# Finding a wanted formation energy among crystals that contain phosphorus

Among 12 crystals that contain phosphorus, you look for a formation energy of -0.25 eV/atom, with a tolerance of 0.02 eV/atom. The calculations run one by one in VASP 6.6.1 with PBEsol.

For each candidate we already know the volume per atom from previous calculations, as the table shows.

```
candidate	structure	volume per atom (Å³)
B7P2N5	I-4m2	7.33
Ta4As3P	C2	16.67
CaRu2AsP	I4mm	16.69
Al5GaAsPN4	P3	13.71
Al6PN5	P31m	11.72
Ga2B3P5	Imm2	14.55
Ga3In3As5P	P1	24.85
K4ZnP2	R-3m	33.30
Cr6As5P	R32	14.87
AlGaIn2P4	P3m1	22.75
Al4GaIn3As2P6	Pm	22.79
Ga2In2Sb3P	P3m1	29.19
```

Past results for crystals that contain phosphorus guide the search. In these crystals a larger volume per atom mostly means a higher formation energy.

Cr6As5P comes first, with a formation energy of -0.20 eV/atom.

The value is too high. Next is Ga2B3P5, whose volume per atom of 14.55 Å³ is smaller, and the result is -0.25 eV/atom.

That matches the target of -0.25 eV/atom, and the search ends after two runs.